Sought: the pressure at which the maximum zone-centre phonon frequency without LO shift of TiSe2 (CdI2 type) reaches 313.4 cm⁻¹, within 0.9 cm⁻¹. This is answered by calculations with vdW-DF-C09 in SIESTA 5.4.2. Runs can be performed at the following settings only: 0, 1, 2 and 4 GPa.

At 4 GPa, the first result is 326.8 cm⁻¹. The result from the first run, made at one end of the settings, is too high. The search is thus confined to one side, and 1 GPa follows. The value obtained is 313.8 cm⁻¹. The target of 313.4 cm⁻¹ is met within the tolerance. The search is complete after two runs.